# Which of the crystals of space group P4/mmm has the longitudinal speed of sound we need

The question for this entry: which of 13 crystals of space group P4/mmm has a longitudinal speed of sound of 3.668 km/s, within 0.200 km/s? We calculate the longitudinal speed of sound with PBE in GPAW, one candidate at a time.

The following table collects the mean nearest-neighbour distance of the candidates from earlier calculations.

```json
[
  {"candidate": "FeSi2", "mean nearest-neighbour distance (Å)": 2.3535},
  {"candidate": "MgZnO2", "mean nearest-neighbour distance (Å)": 2.1433},
  {"candidate": "ZrHfC2", "mean nearest-neighbour distance (Å)": 2.3393},
  {"candidate": "ScAlN2", "mean nearest-neighbour distance (Å)": 2.1631},
  {"candidate": "CuAu", "mean nearest-neighbour distance (Å)": 2.7499},
  {"candidate": "Ge2SeS", "mean nearest-neighbour distance (Å)": 2.7741},
  {"candidate": "Na2BrF", "mean nearest-neighbour distance (Å)": 2.7552},
  {"candidate": "CoCu", "mean nearest-neighbour distance (Å)": 2.4707},
  {"candidate": "CaMgTi2P4", "mean nearest-neighbour distance (Å)": 2.6115},
  {"candidate": "Sc3InN4", "mean nearest-neighbour distance (Å)": 2.2405},
  {"candidate": "YPbPS", "mean nearest-neighbour distance (Å)": 2.9032},
  {"candidate": "TiTaC2", "mean nearest-neighbour distance (Å)": 2.2042},
  {"candidate": "KHf2BiO6", "mean nearest-neighbour distance (Å)": 2.2294}
]
```

For crystals of space group P4/mmm, earlier results show a longitudinal speed of sound that is mostly lower where the mean nearest-neighbour distance is larger. We let this guide which candidate to try. For CoCu, the first candidate, the longitudinal speed of sound is 5.265 km/s. Too high. The next candidate is CuAu, with a larger mean nearest-neighbour distance of 2.7499 Å, and it gives 3.619 km/s. That is within the tolerance, so this is the crystal we were looking for.